Using RPBE in SIESTA, the effective electron mass was computed candidate by candidate to find, among 10 crystals of four elements, one at 0.48 mₑ within 0.02 mₑ. Prior to these calculations, the structures were relaxed with PBEsol. The following table lists the candidates together with their band gap, taken from earlier calculations.

```
candidate          band gap (eV)
GaInCu2O4 (P-3m1)           0.56
MgZn3CdSe5 (R3m)            1.40
Y3Sc2In3O12 (R3)            3.20
KBi4IO6 (P6/mmm)            2.04
HfTiGe2O6 (I4mm)            1.59
Li2TaSbO6 (R3)              3.10
Na2TaNbO6 (R3)              2.58
AlGa2InO6 (R3)              2.79
LaYTa2O8 (C2)               4.06
Al4Ga4Sb3As5 (Pm)           0.41
```

Candidates were chosen according to earlier findings for crystals of four elements, in which a larger band gap mostly accompanied a larger effective electron mass.

We began with MgZn3CdSe5, which gave 0.13 mₑ. As the result was too low, Na2TaNbO6 followed, with a larger band gap of 2.58 eV. It gave 0.62 mₑ. A linear estimate from the last two results indicated a band gap of about 2.24 eV. The nearest remaining candidate, KBi4IO6 (2.04 eV), yielded 0.32 mₑ. The search terminated after three runs without identifying the wanted crystal. Its band gap was constrained by the results and the guiding rule to lie between 2.04 eV and 2.58 eV, yet the untried candidates all lay outside this range. The result closest to it was 0.62 mₑ, obtained for Na2TaNbO6.